The question here is at which pressure the lattice parameter c of Sr2ZrTiO6 (P4/mmm) reaches 7.8975 Å, within 0.0040 Å. We answer it with LDA calculations in the unnamed code. Only the following settings are available for runs: 0, 2, 4 and 6 GPa.

The first run, at 0 GPa, gives 7.9233 Å.

Running 4 GPa next gives 7.8695 Å. This setting was chosen because the value was too high and pressure usually shortens the lattice parameters.

The last two results, joined by a straight line, point to about 1.9 GPa. Running at the nearest available setting, 2 GPa, gives 7.8958 Å.

The result falls within the tolerance, which completes the search.